### Finding a crystal with a chosen volume per atom among crystals of space group C222

This section searches 13 crystals of space group C222 for a volume per atom of 15.17 Å³ within 0.50 Å³. Each candidate is calculated in turn with PET-OMAD-S in UPET 0.3.1. The table below lists the known mean atomic mass of every candidate.

```
candidate	mean atomic mass (u)
Ta2NbGe6	99.0
AgAuSn8	125.5
Ta3Si2Ge4	98.8
Cd2TeSe	107.8
W2MoSn6	130.7
PdPtSn8	125.1
CdHgAs2P2	87.5
Zn3CdP8	46.4
YSc4Ga2InN8	39.7
Mg3CuAg4	71.0
AlGa2In2N5	46.6
V2WGe6	80.2
ZrHf2MoSi8	64.1
```

For crystals of space group C222, earlier results link a higher mean atomic mass to a mostly larger volume per atom, and the search relies on this link.

For the first candidate, AgAuSn8, the calculation yields 24.81 Å³. We continue with Mg3CuAg4, whose mean atomic mass is lower at 71.0 u, because the last result is too high. This yields 16.60 Å³. A linear estimate from the last two results places the target near a mean atomic mass of 61.5 u. The nearest remaining candidate is ZrHf2MoSi8 (64.1 u), which yields 15.20 Å³. This crystal meets the target of 15.17 Å³, and the search stops.